The task was to find the biaxial strain in the (010) plane that brought the mean nearest-neighbour distance of Co3NiSi8 (Cmmm) to 2.319 Å, within 0.001 Å. Each run was a PBE calculation done in VASP. We restricted ourselves to -1, 0, +1 and +2 %, because no calculations could be carried out at any other setting.

The first run, at -1 %, gave 2.308 Å. We were too low at this stage. Since stretching a crystal usually moves its atoms apart, we moved to +1 %, on the side that should correct this. That run gave 2.319 Å. This met the target of 2.319 Å within the tolerance, so we stopped.